The question is which of 14 crystals that contain cadmium has a minimum direct gap equal to 2.66 eV to within 0.09 eV. Candidates are calculated one after another with rSCAN, using VASP 6.6.1. The geometries are those obtained from an earlier relaxation with r2SCAN. The mean atomic mass of each candidate is already known and is listed below.

```
candidate    structure  mean atomic mass (u)
ZnIn4CdO8        F-43m                 54.65
Cd6Se5S             Cm                 91.78
Mg2Zn3CdO6          Cm                 37.76
Mg3Zn2Cd3S8         Pm                 49.84
ZnGa4CdO8        F-43m                 41.76
Ba2CdN2         I4/mmm                 83.02
CaBe6CdS8        P-42m                 28.94
GaCd2AgSe4       I-42m                 89.79
CdCN2             R-3m                 38.11
Mg2ZnCdSe4        P3m1                 67.79
Cd5Se2S3            Cm                 81.62
Zn2CdHgTe4         R3m                119.27
Cd5HgSeS5         P31m                 83.49
InCd2AgSe4       I-42m                 95.42
```

Selection rule, valid for crystals that contain cadmium: a higher mean atomic mass mostly indicates a smaller minimum direct gap, according to earlier results.

1. Run 1, CaBe6CdS8: 3.40 eV.
2. To lower the result, Mg3Zn2Cd3S8 is chosen, whose mean atomic mass is higher (49.84 u). Its value is 2.40 eV.
3. Joining the last two results by a straight line gives a mean atomic mass of about 44.41 u for the target. The closest candidate left is ZnGa4CdO8, at 41.76 u, which yields 2.63 eV.

The value lies within the tolerance around the target of 2.66 eV, so this crystal is the one sought.